## Screening crystals that contain sulfur for a given band gap

Among 10 crystals that contain sulfur, one with a band gap of 3.5 eV, within 0.2 eV, is sought. Calculations use PBE+D3(BJ) in GPAW, for one candidate at a time. All structures were first relaxed with LDA. The calculations here used those structures.

The known mean atomic mass of the candidates is as follows.

```
candidate  structure  mean atomic mass (u)
Zn4TeSe2S       Amm2                  72.4
Hg4TeSe2S       Amm2                 140.0
Na2SO4          Fddd                  20.3
SiS2           I-42d                  30.7
HgS           P6_3mc                 116.3
ZnS           P6_3mc                  48.7
Mg4TeSe2S       Amm2                  51.9
Bi2SbS3        P-3m1                 106.0
ZnCdHgS3        Imm2                  79.1
Na4SeSO8        F222                  23.6
```

Earlier work on crystals that contain sulfur shows a trend. A higher mean atomic mass mostly comes with a smaller band gap. The next candidate is chosen with this in mind. For ZnS, the first candidate, the band gap is 2.4 eV. Since the result is too low, Na4SeSO8 comes next. Its mean atomic mass of 23.6 u is lower. The calculation gives 4.1 eV. The last two results suggest, on a straight line, a mean atomic mass of about 32.5 u. So SiS2 comes next, with 30.7 u. It gives 2.8 eV. The search aimed at 3.5 eV. From the results and the guiding rule, the mean atomic mass of the wanted crystal should fall between 23.6 u and 30.7 u. No untried candidate lies there. The value for Na4SeSO8, 4.1 eV, came closest. The search therefore ended without a result.